The density of 9 crystals that contain phosphorus is not yet known. One with 4.71 g/cm³, within 0.10 g/cm³, is wanted. They are calculated one at a time with rev-vdW-DF2 in VASP 6.6.1.

Known beforehand is the mean atomic mass of every candidate:

```
candidate    structure  mean atomic mass (u)
P3H5O10            P-1                  14.3
As2PCl            P3m1                  54.1
SrPbPI             R3m                 113.2
SiPSe3            C2/m                  59.2
NiPTe3            C2/m                  94.5
VP2S6               R3                  33.9
AlP        zinc blende                  29.0
CdSiPCl           P3m1                  51.7
ScInPI            P4mm                  79.4
```

Earlier results on crystals that contain phosphorus give a trend. Where the mean atomic mass is higher, the density is mostly higher. The choice of candidate follows it.

NiPTe3 goes first and gives 6.33 g/cm³.

The result is above the target, so a crystal with a lower mean atomic mass comes next. This is SiPSe3, with 59.2 u. Its result is 4.24 g/cm³.

That is too low. The next candidate has a higher mean atomic mass. It is ScInPI, at 79.4 u, and it gives 4.40 g/cm³.

The search ends without a match. The results so far and the rule behind the search put the wanted mean atomic mass between 79.4 u and 94.5 u. No untried candidate falls in that range. The closest result was for ScInPI, at 4.40 g/cm³.